Using PBE in the unnamed code, we calculate the minimum optical phonon frequency of 8 crystals with the Heusler structure that contain molybdenum one by one until a value of 224.0 cm⁻¹, within 5.0 cm⁻¹, turns up. The table below lists the volume per atom for each candidate, taken from earlier calculations.

\begin{tabular}{lr}
\hline
candidate & volume per atom (Å³) \\
\hline
Ta2InMo & 18.2 \\
TiCr2Mo & 13.7 \\
Ta2GaMo & 16.8 \\
TiRe2Mo & 15.2 \\
TiCo2Mo & 13.5 \\
NbNiMo2 & 15.2 \\
NbWMo2 & 16.3 \\
TiMn2Mo & 13.2 \\
\hline
\end{tabular}

Among crystals with the Heusler structure that contain molybdenum, a larger volume per atom has mostly gone with a lower minimum optical phonon frequency in earlier results, and this guides which candidate we try.

First up is Ta2GaMo, which gives 92.2 cm⁻¹.

Because the result is too low, TiMn2Mo is calculated next. Its volume per atom of 13.2 Å³ is smaller, and it yields 222.8 cm⁻¹.

The result is close enough to 224.0 cm⁻¹, so we have found the crystal we were after.